Selecting one of the crystals that contain strontium by volume per atom

The aim was to find, among 8 crystals that contain strontium, one whose volume per atom is 15.0 Å³ to within 0.7 Å³. I used PBEsol in VASP 6.6.1 and calculated one candidate at a time. Below, each candidate is listed with its known mean atomic mass.

| candidate | structure | mean atomic mass (u) |
|---|---|---|
| SrMg2Bi2 | P-3m1 | 110.84 |
| CsSrCl3 | Cmcm | 65.38 |
| Sr3Nb2SnO9 | P4/mmm | 47.42 |
| BaSrHfNbO6 | F-43m | 59.23 |
| Sr2NbBiO6 | I4/m | 57.31 |
| Ba2SrPt3Sb3 | R32 | 145.87 |
| SrSnS3 | P6_3/mmc | 60.50 |
| Sr2PbO4 | Pbam | 63.78 |

I relied on a trend seen in earlier results for crystals that contain strontium: where the mean atomic mass is higher, the volume per atom is mostly larger as well.

For the first candidate, SrMg2Bi2, the volume per atom is 31.3 Å³.

That is too high, so I turned next to a crystal with a lower mean atomic mass: Sr3Nb2SnO9, whose mean atomic mass is 47.42 u. It gives 13.1 Å³.

The linear estimate from the last two results is a mean atomic mass of about 54.04 u. Among the remaining crystals, Sr2NbBiO6 with 57.31 u is nearest, and its result is 14.6 Å³.

I therefore take this crystal as the answer to the search, after three runs in total.